The task: find the biaxial strain in the (111) plane at which AlP (zinc blende) has a density of 2.425 g/cm³, to within 0.004 g/cm³. Each run is an LDA calculation in GPAW. Only the settings -2.4, -1.6, -0.8 and 0 % are available for runs.

The first run, at 0 %, gives 2.395 g/cm³. Because stretching a crystal usually lowers its density, a value that is too low points to -1.6 %. That run gives 2.450 g/cm³. A linear estimate from the last two runs points to about -0.87 %, so we run at -0.8 %, the closest setting, and get 2.422 g/cm³. This is within the tolerance, so the search stops here.